**Search for the biaxial strain in the (010) plane that gives Si15Ge (Amm2) the wanted minimum direct gap**

At which biaxial strain in the (010) plane does the minimum direct gap of Si15Ge (Amm2) reach 0.57 eV, within 0.01 eV? This was determined with revTPSS calculations in VASP. Before these calculations, the structures had been relaxed with r2SCAN. Only the settings 0, +0.5, +1 and +1.5 % were accessible in the calculations.

The search begins at 0 %, where the result is 0.64 eV.

The first run was made at one end of the available range, and its result was too high. Only settings on one side of it therefore remain, and the next run uses +1 %, which gives 0.55 eV.

Since the results at 0 % and +1 % bracket the target, +0.5 % is tried next. It gives 0.60 eV.

The settings +0.5 % and +1 % are neighbours among those available, and the target of 0.57 eV lies between their results. Neither result is within the tolerance, however. The closer of the two is +1 %, with 0.55 eV, and a straight line between the two results reaches 0.57 eV at about +0.80 %.

The table below collects every run from the preceding text, in the order of execution.

```
strain (%),minimum direct gap (eV)
0,0.64
1,0.55
0.5,0.60
```